This search looked for the biaxial strain in the (0001) plane that brought the volume per atom of MgZnSeS (P3m1) to 23.48 Å³, with a tolerance of 0.06 Å³, using r2SCAN in GPAW 26.7.0. The workflow allowed runs at 0, +1, +2 and +3 % and at no other settings.

The first run, at 0 %, gave 22.71 Å³. At this point the result was too low. It is known that stretching a crystal usually gives it more volume. The search therefore moved to +1 %, which gave 23.01 Å³.

A linear estimate from the last two runs put the target at about +2.6 %, so the next run was made at the nearest available setting, +3 %. It gave 23.60 Å³. The target lay between the results at +1 % and +3 %, so the next run was made at +2 %, between the two. It gave 23.31 Å³. No setting satisfied the tolerance. The results for the neighbouring settings +2 % and +3 % enclosed the target of 23.48 Å³, and the closer one was for +3 %, at 23.60 Å³. A straight line through both results crossed the target at about +2.6 %.